The biaxial strain in the (0001) plane required for a chosen band gap in ScAl2InAs4 (P3m1)

Find the biaxial strain in the (0001) plane for which the band gap of ScAl2InAs4 (P3m1) is 0.602 eV, to within 0.020 eV. The band gap comes from LDA calculations in VASP. The available settings are -1.5, -0.75, 0, +0.75 and +1.5 %. There are no runs at any other setting.

The first run is at 0 % and gives 0.515 eV.

That is too low, and one run does not tell us which way to go. So a second run at -1.5 %: it gives 0.302 eV.

A straight line through the last two runs reaches the target at about +0.61 %. The nearest available setting is +0.75 %, which gives 0.611 eV.

That is within the tolerance, so the search stops here.